This memo sets out a search among 11 films with (11-20) faces that contain germanium for an electron affinity of 3.654 eV within 0.040 eV, calculating one candidate at a time with LDA in GPAW. Previous calculations provide the band gap for each candidate, as follows.

| candidate | crystal structure | film | band gap (eV) |
|---|---|---|---|
| Si3Ge2C(11-20) | P3m1 | 3.6 Å | 0.555 |
| Ge3C(11-20) | R3m | 3.6 Å | 0.497 |
| Si2GeSnC2(11-20) | P3m1 | 3.5 Å | 0.586 |
| SiGe2Sn(11-20) | P3m1 | 8.2 Å, H-capped | 1.156 |
| Si2GeC(11-20) | P3m1 | 3.4 Å | 0.614 |
| SiGe3(11-20) | R3m | 11.8 Å, H-capped | 0.822 |
| Si3Ge(11-20) | P3m1 | 9.6 Å, H-capped | 1.182 |
| Si2Ge3Sn(11-20) | P3m1 | 4.0 Å, H-capped | 2.045 |
| BeGeAs2(11-20) | R3m | 7.6 Å | 0.178 |
| Ge2SnTe2Se(11-20) | P3m1 | 6.2 Å | 0.295 |
| Ga2GeTe(11-20) | R3m | 8.3 Å | 0.512 |

The selection draws on earlier results for films with (11-20) faces that contain germanium, in which a larger band gap has mostly been accompanied by a smaller electron affinity.

The first calculation, for Si3Ge(11-20), yields 3.590 eV. The value falls short of the target. We therefore moved to SiGe2Sn(11-20), whose band gap is smaller at 1.156 eV, and obtained 3.660 eV. This crystal fits the target, and the search stops here.